Selecting one of the crystals that contain zinc by formation energy

Using SIESTA with PBE, the formation energy is calculated for candidates from 12 crystals that contain zinc, one at a time, until one reaches −1.38 eV/atom within 0.06 eV/atom. The candidates and their mean nearest-neighbour distance, as obtained in earlier calculations, are tabulated below.

| candidate | structure | mean nearest-neighbour distance (Å) |
|---|---|---|
| ZnCdO2 | R-3m | 2.23 |
| ZnAlCo | half-Heusler | 2.44 |
| ZnRu3N | Pm-3m | 2.17 |
| Mg3Zn2CdSe6 | P3m1 | 2.57 |
| ZnCd2 | I4/mmm | 2.97 |
| ZnInNiAs | P3m1 | 2.50 |
| Zn5CoO6 | P3m1 | 2.00 |
| Zn2Cd2SO3 | P4/mmm | 2.23 |
| Zn3Ag5 | Pm | 2.77 |
| Zn4CuO5 | R3m | 1.99 |
| Zn2SeS | P3m1 | 2.41 |
| ZnCdO2 | P-6m2 | 2.16 |

The choice is guided by earlier results for crystals that contain zinc, in which a larger mean nearest-neighbour distance usually accompanies a higher formation energy.

A first calculation, for Zn2SeS, returns −0.68 eV/atom.

This is too high, so a crystal with a smaller mean nearest-neighbour distance comes next: Zn5CoO6, whose mean nearest-neighbour distance is 2.00 Å. It gives −1.33 eV/atom.

This is the crystal that was sought, and the search ends here.